## Choosing a crystal with a set refractive index at 589 nm with excitons from a group of crystals of space group I-42d

I wanted to find out which of 15 crystals of space group I-42d had a refractive index at 589 nm with excitons of 2.60, within 0.04. The candidates were calculated one at a time with HSE06+BSE in VASP. For the geometry, structures that had previously been relaxed with r2SCAN were used. The known mean atomic mass of the candidates is listed in the next table.

| candidate | mean atomic mass (u) |
|---|---|
| LiAlO2 | 16 |
| Mg2TeSe | 64 |
| AgPN2 | 42 |
| HfGe2N4 | 54 |
| CuPN2 | 31 |
| LiAlS2 | 25 |
| LiAlSe2 | 48 |
| LiGaSe2 | 59 |
| LiAlTe2 | 72 |
| SiS2 | 31 |
| NaPN2 | 20 |
| SiO2 | 20 |
| MgGeN2 | 31 |
| NaAlS2 | 29 |
| GaAlN2 | 31 |

The choice was guided by earlier results for crystals of space group I-42d, in which a higher mean atomic mass was mostly found together with a higher refractive index at 589 nm with excitons.

1. First, MgGeN2 was calculated, giving a refractive index at 589 nm with excitons of 2.31.
2. To bring the value up, a candidate with a higher mean atomic mass was needed. The choice was LiAlSe2, at 48 u, and its result was 2.42.
3. This was too low, so a crystal with a higher mean atomic mass was chosen next: LiGaSe2, whose mean atomic mass was 59 u. It gave 2.65.
4. The last two results, joined by a straight line, pointed to a mean atomic mass of about 57 u. The next candidate was therefore HfGe2N4, with 54 u, and it gave 2.62.

This crystal was therefore the one sought, found after four runs.